Search of crystals of space group P4/mmm for a specified value of elastic constant C11

Among 11 crystals of space group P4/mmm, which one has an elastic constant C11 of 332.5 GPa, to within 10.0 GPa? Candidates are calculated one after the other with PET-MAD-S 1.6 in UPET.

For all candidates, the mean nearest-neighbour distance has already been calculated. The values are collected below.

| candidate | mean nearest-neighbour distance (Å) |
|---|---|
| LiAs | 2.8248 |
| TaWGe4 | 2.7191 |
| SiPbB12 | 1.8652 |
| Cs2NaBiF6 | 2.3953 |
| Rb2CdPbF6 | 2.4253 |
| TiNbRu2 | 2.7125 |
| YInN2 | 2.3945 |
| CaGe3Se2S2 | 2.8127 |
| Cs2CuBiBr6 | 2.9272 |
| Sr2VAlO6 | 2.0189 |
| InTlBi2 | 3.2739 |

The selection of candidates is guided by earlier results for crystals of space group P4/mmm, in which a larger mean nearest-neighbour distance mostly goes with a lower elastic constant C11.

TiNbRu2 is taken as the first candidate. The calculated elastic constant C11 is 275.2 GPa.

Being below the target, this result points to a crystal with a smaller mean nearest-neighbour distance. Rb2CdPbF6, whose mean nearest-neighbour distance is 2.4253 Å, gives 107.6 GPa.

The calculation for Rb2CdPbF6 moves the result away from the target. Since this contradicts the rule of thumb, the mean nearest-neighbour distance cannot be the only relevant factor. The search proceeds with the remaining candidates. Since the result falls short of the target, the next candidate should have a smaller mean nearest-neighbour distance. SiPbB12, at 1.8652 Å, is selected and yields 370.1 GPa.

From the last two results, a linear estimate indicates a mean nearest-neighbour distance of approximately 1.9454 Å. The next candidate is therefore Sr2VAlO6 (2.0189 Å), with the result 326.1 GPa.

This is the crystal that was sought, and the search concludes here.